I searched 12 crystals of space group Pmn2_1 for a minimum direct gap of 2.287 eV, with a tolerance of 0.070 eV, calculating one candidate at a time with SCAN in VASP 6.6.1. Before these calculations, the geometries had already been relaxed with PBEsol. Here are the candidates with their known mean atomic mass:

```
candidate  mean atomic mass (u)
WSnO5                     54.65
GaInSeS                   73.89
Zn2GaAgS4                 54.57
MgZnO2                    30.42
InAlN2                    42.45
AlInAs2                   72.91
Cu2ZnSnS4                 54.93
LiBiTeSe                 105.62
MgCdSn2O6                 47.01
GaCd2AgS4                 66.33
InAlSb2                   96.33
Li3AsO4                   19.97
```

Among crystals of space group Pmn2_1, a higher mean atomic mass has mostly gone with a smaller minimum direct gap in earlier results. I relied on that when picking candidates. The first run, on GaInSeS, gives 1.700 eV. The value is too low, so GaCd2AgS4 is tried next for its lower mean atomic mass of 66.33 u. It gives 1.471 eV. That result for GaCd2AgS4 goes against the trend, so the mean atomic mass alone doesn't decide it. I continued from this point. To bring the value up, MgCdSn2O6 is chosen for its lower mean atomic mass (47.01 u). Result: 2.140 eV. Linearly, the last two results point to a mean atomic mass of about 42.76 u. The nearest remaining crystal is InAlN2 with 42.45 u. It comes out at 1.448 eV. That result for InAlN2 goes against the trend, so the mean atomic mass alone doesn't decide it. I continued from this point. To bring the value up, Li3AsO4 is chosen for its lower mean atomic mass (19.97 u). Result: 4.859 eV. The straight line through the last two points hits the target around a mean atomic mass of 36.92 u. MgZnO2 is closest among the rest, with 30.42 u, and gives 2.303 eV. So this is the crystal I was looking for.